The transverse strain of W3MoO12 (I4mm) as a function of strain along [100] under uniaxial stress

The target is a transverse strain of 0.6 % for W3MoO12 (I4mm), within 0.1 %. We calculate with PET-OMAD-S in UPET to locate the strain along [100] under uniaxial stress that gives it. Runs are available at -2.4, -1.2, +1.2 and +2.4 % and at no other setting.

At +1.2 %, the first calculation yields −0.2 %.

It is known that a crystal that is stretched in one direction usually shrinks across it. As the present result is too low, the search continues with −2.4 % and finds 0.6 %. This falls inside the tolerance, and no further run is needed.